**Density of Al2SbAs (P4/mmm) as a function of strain along [110] under uniaxial stress**

Here the density of Al2SbAs (P4/mmm) should come out at 4.984 g/cm³, within 0.005 g/cm³. The unknown is the strain along [110] under uniaxial stress. We search for it with PBEsol runs in the unnamed code. Calculations can be run at -1.2, 0, +1.2 and +2.4 %, and at no other setting.

A first calculation at 0 % gives 5.020 g/cm³. The result so far is too high. Physics gives a guide here: stretching a crystal usually lowers its density. Following it, we choose +2.4 % and obtain 4.951 g/cm³. On a straight line through the last two results, the target lies at about +1.3 %. At +1.2 %, the nearest available setting, we get 4.985 g/cm³. This meets the target of 4.984 g/cm³. We stop here.